**Finding the pressure that gives Ba3Ti2SnO9 (Cmmm) a chosen density**

The density of Ba3Ti2SnO9 (Cmmm) should come to 6.7 g/cm³, within 0.1 g/cm³. The question is which pressure achieves this. Runs with PBE in Quantum ESPRESSO are used to find out. The search is limited to 0, 2.5, 5 and 10 GPa. Runs cannot be made at any other setting.

The first run is at 0 GPa. It gives 6.3 g/cm³.
So far the result is too low. Since pressure raises the density, the search moves to 5 GPa. That run gives 6.5 g/cm³.
The last two runs suggest, on a straight line, a setting of about 10.0 GPa. The nearest available one is 10 GPa. At 10 GPa, the value is 6.7 g/cm³.
This is within the tolerance. The search ends.